Goal: a minimum optical phonon frequency of 218.4 cm⁻¹, to within 8.0 cm⁻¹. The candidates are 10 crystals of space group I-42d. r2SCAN calculations in VASP 6.6.1 are run for one at a time.

We start from earlier calculations. They give the following mean nearest-neighbour distance for the candidates.

```
candidate  mean nearest-neighbour distance (Å)
InAgSe2                                   2.62
InCuTe2                                   2.65
GaAgSe2                                   2.48
CdSnAs2                                   2.63
TlAgSe2                                   2.65
Be2SeS                                    2.15
MgTiN2                                    1.97
GaAlN2                                    1.90
AlAgSe2                                   2.46
GaAlP2                                    2.37
```

Among crystals of space group I-42d, a larger mean nearest-neighbour distance mostly goes with a lower minimum optical phonon frequency. Earlier results show this. We use it to pick the next candidate.

1. First up: InCuTe2, with a minimum optical phonon frequency of 50.2 cm⁻¹.
2. This falls short. A smaller mean nearest-neighbour distance should help, so Be2SeS is tried. Its mean nearest-neighbour distance is 2.15 Å, its result 166.2 cm⁻¹.
3. By a straight line through the last two points, the target needs a mean nearest-neighbour distance near 1.92 Å. GaAlN2 is closest, at 1.90 Å, and gives 218.0 cm⁻¹.

Close enough. This is the crystal with a result near 218.4 cm⁻¹, and no more candidates are needed.